At which biaxial strain in the (110) plane does the density of AlCo (CsCl type) reach 6.25 g/cm³, within 0.01 g/cm³? To answer this I ran calculations with r2SCAN in the unnamed plane-wave code. Runs are possible only at the following settings: -0.5, 0, +0.5 and +1 %.

The first run, at 0 %, gave 6.34 g/cm³. It is known that stretching a crystal usually lowers its density. As the value was too high, the next run used +0.5 %, and the result was 6.29 g/cm³. The last two runs, joined by a straight line, suggest about +0.90 %. At +1 %, the nearest setting available, the result was 6.25 g/cm³. As this is within the tolerance, no further runs were needed. The search took three runs in total.